# Matching a required band gap within a set of crystals that contain tellurium

Among 12 crystals that contain tellurium, one is sought whose band gap equals 2.167 eV within 0.100 eV. The candidates are calculated one after the other with LAK in VASP. The formation energy of each candidate is known from earlier calculations and is listed below.

```
candidate          formation energy (eV/atom)
CaMgTe4 (P2_1/c)                       -0.872
CrTe (NiAs type)                       -0.293
K3NaTe2O8 (P-3m1)                      -1.623
Pb2TeO5 (C2/m)                         -1.339
Mg5Te3Se2 (I-4m2)                      -1.128
CaTe (rock salt)                       -1.742
Mg6TeSe5 (C2/m)                        -1.206
CdPb5Te6 (C2/m)                        -0.475
In2TeO2 (I4/mmm)                       -1.147
Ba2WTeO8 (I-4)                         -2.504
Pb4TeSe3 (Pm-3m)                       -0.628
GaAuTe2 (I-42d)                        -0.330
```

Among crystals that contain tellurium, the band gap has in earlier results mostly fallen as the formation energy rises, and the search is guided accordingly.

The first candidate is GaAuTe2, whose band gap comes out as 0.000 eV. Since the value is too low, a candidate with a lower formation energy is chosen, namely Pb2TeO5 (-1.339 eV/atom). The calculation gives 2.074 eV. As this agrees with the target value of 2.167 eV within the tolerance, this crystal is the one sought.